### A target density of states near the Fermi level among crystals that contain titanium

To find a density of states near the Fermi level of 0.46 states/eV per atom within 0.02 states/eV per atom among 10 crystals that contain titanium, the candidates are calculated one by one with r2SCAN in VASP 6.6.1.

For each candidate, the mean nearest-neighbour distance is known from earlier calculations and is given below.

```
candidate          mean nearest-neighbour distance (Å)
Ti3MoSi3Ge (Pmm2)                                2.562
HfTiC2 (P4/mmm)                                  2.245
TiAlFe2 (Heusler)                                2.508
ZrTiTa2Si4 (Pm)                                  2.512
TiNbWSi6 (P2)                                    2.532
TiTaNbC3 (P3m1)                                  2.207
TiIn (R-3m)                                      2.994
TiAl5CoW (P4/mmm)                                2.635
HfTiN2 (R3m)                                     2.029
TiNbW2Si4 (Pmm2)                                 2.592
```

The choice of candidates is guided by earlier results for crystals that contain titanium, in which a larger mean nearest-neighbour distance mostly coincides with a higher density of states near the Fermi level.

The first candidate is Ti3MoSi3Ge, with a density of states near the Fermi level of 0.50 states/eV per atom. The result lies above the target. The search therefore moves to ZrTiTa2Si4, whose mean nearest-neighbour distance is smaller at 2.512 Å, and obtains 0.45 states/eV per atom. The crystal therefore meets the requirement, and no further candidate is examined.